**Finding a crystal with a set effective electron mass among crystals of space group Amm2**

Task: among 9 crystals of space group Amm2, find one with an effective electron mass of 0.45 mₑ ± 0.03 mₑ. Each candidate is calculated separately with PBEsol in GPAW. Geometries come from an earlier relaxation with PBE.

Earlier calculations give the following band gaps for the candidates.

```
candidate    band gap (eV)
Al4SbAs2P            0.620
Zr3GeO8              2.472
YTaPb2O6             2.716
Mg2Cd2Te3Se          1.027
MgCd3S4              1.306
KLaTi2O6             2.094
Mg2ZrTiO6            2.996
ZnBe3O4              3.429
MgCd3Te4             0.825
```

Earlier results for crystals of space group Amm2 show that those with a larger band gap mostly have a larger effective electron mass. This guides the choice of candidates.

First run: Mg2ZrTiO6, giving 0.52 mₑ. Too high, so next comes a crystal with a smaller band gap: YTaPb2O6, at 2.716 eV. It gives 0.45 mₑ. That is the crystal sought. Search complete after two runs.